The biaxial strain in the (0001) plane required for WMoS4 (P-6m2) to have a mean nearest-neighbour distance of 2.388 Å, within a tolerance of 0.002 Å, is found through a series of PET-OMAD-S+D3(BJ) calculations in UPET. Runs can be carried out at -3, -1.5, 0 and +1.5 %, and at no other setting.

The search begins at -1.5 %, where the result is 2.374 Å. Physical reasoning fixes the next step. The present value is too low, and stretching a crystal usually moves its atoms apart, so the search continues with 0 %, giving 2.384 Å.

Continuing in the same direction, the next run at +1.5 % gives 2.394 Å. The search ends without a setting that satisfies the tolerance. The results for 0 % and +1.5 %, adjacent among the available settings, bracket the target of 2.388 Å without falling within the tolerance of it. The closest result is 2.384 Å, obtained with 0 %. A straight line between the two results meets the target near +0.6 %.